Finding the biaxial strain in the (0001) plane that gives HfVCN (R3m) a chosen Fermi velocity

At what biaxial strain in the (0001) plane does HfVCN (R3m) reach a Fermi velocity of 4.17 ×10⁵ m/s, to within 0.01 ×10⁵ m/s? Calculations with PBEsol in VASP answer this. Any answer must be taken from the settings that can actually be run, which are -1.5, -1, -0.5 and 0 %.

At 0 %, the first value obtained is 4.11 ×10⁵ m/s.

The first setting tried sits at the edge of the range, and the result was too low. Only settings on one side are left to try. -0.5 % comes next and yields 4.17 ×10⁵ m/s. That is within the tolerance, and the search is complete.